The pressure is sought at which Cs2Ni3P2I2 (Fmm2) has a band gap of 1.122 eV (tolerance 0.006 eV). Runs are done with PBEsol in VASP 6.6.1. The available settings are limited to 0, 0.5, 1 and 2 GPa, and no runs are possible in between.

At 0 GPa, the first calculation yields 1.236 eV.

With 0.5 GPa, the next run gives 1.214 eV. This follows from the first run, which used the outermost setting and returned a value that was too high, so only one side of the range was left to search.

A straight line through the last two runs reaches the target at about 2.59 GPa. The nearest available setting, 2 GPa, gives 1.125 eV.

The search ends at 2 GPa, where the value is 1.125 eV. Three runs were needed.